Target electronic permittivity among crystals that contain sulfur

We look among 10 crystals that contain sulfur for an electronic permittivity of 5.596 within 0.060, calculating one candidate after another with PBEsol in VASP 6.6.1. Band gap for each candidate, from earlier calculations:

| candidate | structure | band gap (eV) |
|---|---|---|
| MgZn5S6 | P31m | 2.29 |
| Ba2SO | R-3m | 1.91 |
| Mg3ZnS4 | P-43m | 2.86 |
| Zn3SeS2 | P6_3mc | 1.56 |
| ZnS | wurtzite | 2.15 |
| Mg4TeSe2S | I-42m | 2.36 |
| Lu2SO2 | P-3m1 | 2.96 |
| Mg2SeS | P6_3mc | 2.65 |
| BaNa2S2 | P-3m1 | 2.95 |
| ZnS | P6_3mc | 2.12 |

Earlier results for crystals that contain sulfur show that those with a larger band gap mostly have a lower electronic permittivity. This guides the choice. First: ZnS (P6_3mc), giving 6.031. The result is too high. Mg4TeSe2S, with the larger band gap of 2.36 eV, follows and gives 4.890. Linear estimate from the last two results: band gap about 2.21 eV. Closest remaining: ZnS (wurtzite) at 2.15 eV, result 5.991. A straight line through the last two results puts the target at a band gap of about 2.23 eV. Nearest among those left is MgZn5S6 (2.29 eV), which gives 5.638. This matches 5.596 within the tolerance, so this crystal is the one looked for.